The volume per atom of 13 crystals that contain zirconium is to be calculated with PBEsol in the unnamed code, one candidate at a time, until one meets 11.38 Å³ within 0.20 Å³.

For each candidate, the mean atomic mass is already available, as shown in the following table.

| candidate | mean atomic mass (u) |
|---|---|
| ZrMo3CN3 (P3m1) | 54 |
| ZrHfO4 (Pmmn) | 56 |
| ZrInN2 (P4/nmm) | 59 |
| ZrO2 (fluorite) | 41 |
| Ba2ZrSnO6 (Fm-3m) | 58 |
| Li2ZrF6 (P-31m) | 24 |
| La2ZrPbO6 (R32) | 67 |
| Zr3HfO8 (R-3m) | 48 |
| Zr3HfIn4N8 (I4mm) | 64 |
| ZrTi2N (Cmmm) | 50 |
| Ba2ZrTiSe6 (Fm-3m) | 89 |
| Sr2ZrSnO6 (Pmm2) | 48 |
| ZrSi3Ge2N8 (Cc) | 31 |

Earlier results for crystals that contain zirconium show that those with a higher mean atomic mass mostly have a larger volume per atom, and this guided the choice of candidates.

For the first candidate, Ba2ZrTiSe6, the calculation gives 26.36 Å³. This is too high, so a crystal with a lower mean atomic mass comes next: ZrSi3Ge2N8, whose mean atomic mass is 31 u. It gives 12.17 Å³. A straight line through the last two results puts the target at a mean atomic mass of about 28 u. Of the remaining candidates, Li2ZrF6 comes closest (24 u), and it gives 11.06 Å³. Taken together, the results so far and the rule that guided the search place the wanted crystal at a mean atomic mass between 24 u and 31 u, yet none of the candidates still untried falls in that interval. The closest result came from Li2ZrF6, at 11.06 Å³, and the search ends here after three runs.